Finding a target minimum direct gap among crystals of space group F-43m

The task is to find which of 10 crystals of space group F-43m has a minimum direct gap of 3.64 eV, within 0.10 eV. We calculate the minimum direct gap one candidate at a time with PBEsol in CP2K 2026.2. The structures are relaxed with PBE first and then used as they are.

Each candidate's mean atomic mass is already known and appears below.

```
candidate,mean atomic mass (u)
ZnCdCo4O8,38.68
BaSrHfSnO6,61.81
BaSrMgTeO6,47.28
SiGe5N8,35.95
CdCo4HgO8,48.34
BaSrZrHfO6,59.07
BaSrMgWO6,52.91
MgCdCo4O8,35.75
LaTiAlSnO6,42.85
CaCdCo4O8,36.87
```

Earlier results show a trend within crystals of space group F-43m. A higher mean atomic mass mostly comes with a larger minimum direct gap, which points to the next candidate.

The first calculation, for CdCo4HgO8, returns a minimum direct gap of 0.42 eV.

The result falls short of the target. We move to a higher mean atomic mass and take BaSrHfSnO6 (61.81 u), which yields 3.64 eV.

That result matches the target within the tolerance, and this crystal is the one the search looks for.